We want the strain along [11-20] under uniaxial stress at which the density of Ta5N6 (P6_3/mcm) comes to 13.723 g/cm³, give or take 0.006 g/cm³. Calculations with PET-OMAD-S in UPET should tell us. The settings available for runs are -0.5, 0, +0.5 and +1 %, and only those.

We start at 0 % and get 13.736 g/cm³. So far the result is too high. We know that stretching a crystal usually lowers its density, so that points to +0.5 % as the next setting. It gives 13.704 g/cm³. The search ends without a match. 0 % and +0.5 % are neighbouring settings whose results bracket 13.723 g/cm³, yet both miss the tolerance. Best available: 0 %, with 13.736 g/cm³. Interpolating linearly between them gives about +0.20 %.